**Finding the biaxial strain in the (0001) plane that gives Mg3Al2O6 (R3m) a chosen volume per atom**

We want to know at which biaxial strain in the (0001) plane the volume per atom of Mg3Al2O6 (R3m) reaches 10.74 Å³, within 0.02 Å³. We answer this with PBEsol calculations in VASP. Runs are available at -1.6, -0.8, 0, +0.8 and +1.6 % and at no other settings.

A first calculation at 0 % returns 10.51 Å³.

The value obtained so far is too low. Since stretching a crystal usually gives it more volume, the next run uses +1.6 %, which gives 10.73 Å³. The result is close enough to the target of 10.74 Å³, and no further runs are needed.